Calculations with PBEsol in CP2K were used to find the biaxial strain in the (001) plane at which the density of GaCuSe2 (I-42d) came to 5.489 g/cm³, to within 0.007 g/cm³. Runs were available for -1.6, -0.8, 0, +0.8 and +1.6 %, and only for these.

The search began at -0.8 %, which gave 5.530 g/cm³. It is known that stretching a crystal usually lowers its density. With the value too high, +0.8 % was chosen next and gave 5.459 g/cm³. Taking a straight line through the previous two runs, the target lay at about +0.12 %. 0 % was the nearest setting available and gave 5.493 g/cm³. This lay close enough to 5.489 g/cm³, and the search was ended after three runs.